The target is a mean nearest-neighbour distance of 2.19 Å, within 0.02 Å, among 12 crystals that contain oxygen. Each candidate is calculated separately with MACE-MPA-0 in MACE 0.3.16.

Each candidate comes with a known mean atomic mass, listed below.

| candidate | structure | mean atomic mass (u) |
|---|---|---|
| TiTa2RuPb4O12 | I4/mmm | 77 |
| Sr2LaIrO6 | R-3 | 60 |
| Mg2CrMoO8 | I-4m2 | 27 |
| Al2GaInO6 | P-3m1 | 33 |
| Sr2ZrRuO6 | C2/m | 46 |
| Ba2SrSi6N2O12 | P3 | 33 |
| KLaZrHfO6 | I-4 | 54 |
| NbGa2SbO8 | Cm | 40 |
| BaHf2SnO6 | Pmm2 | 71 |
| TiMnO3 | R-3 | 30 |
| Cs2CuAgO2 | C2/m | 78 |
| TiO | rock salt | 32 |

Earlier results for crystals that contain oxygen show that those with a higher mean atomic mass mostly have a larger mean nearest-neighbour distance. This guides the choice. The search starts with Cs2CuAgO2: 2.28 Å. This is above the target. A candidate with a lower mean atomic mass should help, and BaHf2SnO6 has one, at 71 u. Its result is 2.18 Å. This is the crystal that was looked for, and the search ends.